To find the biaxial strain in the (001) plane at which ScTaPb2O6 (Pmm2) has an in-plane stress of 1.69 GPa, within 0.20 GPa, a series of PBEsol calculations was run in VASP. Only the settings -1, -0.5, +0.5 and +1 % were available for the runs.

The search begins at +1 %, with a result of 2.48 GPa. At this point the result is too high. It is known that more stretching needs more tensile stress. This points the search toward -0.5 %, where the value is -1.15 GPa. According to a straight line through the previous two runs, the target lies at about +0.67 %. At +0.5 %, the setting closest to this, the calculation gives 1.23 GPa. Both neighbouring settings, +0.5 % and +1 %, miss the tolerance, although the target of 1.69 GPa lies between their results. The search therefore reports +0.5 % as the closest, with 1.23 GPa. Interpolating linearly between the two results gives an estimate of about +0.68 %.